**Finding the pressure that gives HfTe2 (CdI2 type) the density we want**

The question here is simple: which pressure gives HfTe2 (CdI2 type) a density of 8.21 g/cm³, to within 0.02 g/cm³? We answer it step by step with r2SCAN+D3(BJ) calculations in the unnamed plane-wave code. You cannot pick any setting you like, though. A run can be carried out at 0, 0.5, 1 and 1.5 GPa only.

Our first calculation is at 0 GPa. The result is 7.79 g/cm³. With the value currently too low, we can use the fact that pressure raises the density. This points us to 0.5 GPa, which gives 7.94 g/cm³.

If we draw a straight line through the last two results, it meets the target at roughly 1.40 GPa. We therefore run at 1.5 GPa, the closest available setting, and get 8.21 g/cm³. This lies within the tolerance, so the search is finished after three runs.

For reference, here are all of the runs from this example, in the order we made them.

| pressure (GPa) | density (g/cm³) |
|---|---|
| 0 | 7.79 |
| 0.5 | 7.94 |
| 1.5 | 8.21 |